# Searching over the strain along [001] under uniaxial stress for a target mean nearest-neighbour distance in Si5C (I-4m2)

Using the unnamed code with r2SCAN, we search for the strain along [001] under uniaxial stress at which the mean nearest-neighbour distance of Si5C (I-4m2) equals 2.166 Å within 0.001 Å. Calculations are possible at -2, -1, 0, +1 and +2 %, but not at any setting in between.

At 0 %, the first calculation gives 2.168 Å.
The current value is too high, and stretching a crystal usually moves its atoms apart. This points towards −1 %, where the result is 2.165 Å.
That is within the tolerance, so the search finishes after two runs.